Biaxial strain in the (001) plane as a means to set the band gap of SiO2 (C222_1)

We determine, with PBE in GPAW 26.7.0, the biaxial strain in the (001) plane at which SiO2 (C222_1) attains a band gap of 5.507 eV to within 0.004 eV. The accessible settings are restricted to -2, -1, 0, +1 and +2 %.

The run at 0 % returns 5.460 eV. Since the result is too low and a single run fixes no direction, -1 % is tried next and gives 5.485 eV. Linear estimation puts the target at about -1.9 %. The nearest setting available is -2 %, giving 5.506 eV. This meets the target of 5.507 eV within tolerance, ending the search after three runs.

All runs described above are listed below in the order performed.

```
strain (%)  band gap (eV)
0                   5.460
-1                  5.485
-2                  5.506
```